Our goal is a crystal with an effective hole mass of 2.00 mₑ, allowing 0.09 mₑ either way. There are 11 crystals of two elements to choose from, and each calculation, done with SCAN in VASP, covers one of them.

From earlier calculations we already know the band gap of every candidate:

```
candidate	band gap (eV)
SnO2 (I4_1/amd)	2.2
ZnS (wurtzite)	2.8
Si5C7 (P1)	1.2
CaTe (rock salt)	1.9
ZrO2 (Pbcn)	4.9
Si5Ge7 (Pm)	0.6
WSe3 (P-42_1m)	0.6
GaN (zinc blende)	2.0
SrTe (rock salt)	2.1
SiO2 (I4_1/amd)	7.2
SiGe9 (Imm2)	0.4
```

This trend holds for crystals of two elements in earlier results: a larger band gap mostly comes with a larger effective hole mass. It helps us decide which candidate to try. Starting with SiGe9, we get 0.06 mₑ. This is too low, so a crystal with a larger band gap is chosen next: ZrO2, with a band gap of 4.9 eV. It gives 2.04 mₑ. So this crystal is the one we were looking for.